This section describes how I searched for the biaxial strain in the (001) plane at which the band gap of Ti3SiO8 (C2/m) equals 1.565 eV within 0.010 eV, with calculations at the PBEsol level in Quantum ESPRESSO 7.5. Only -2, -1, 0, +1 and +2 % can be used as settings.

At 0 %, the first calculation yields 1.481 eV.

This is below the target, and a single run does not show which way to go, so I made a second run at +1 %. It gives 1.417 eV.

Drawing a straight line through the two most recent results puts the target at roughly -1.3 %. The nearest setting I can use is -1 %. It gives 1.503 eV.

A linear estimate from the last two points gives about -2.4 %, so I chose the nearest available setting, -2 %. This yields 1.561 eV.

This falls within the tolerance, which ends the search after four runs.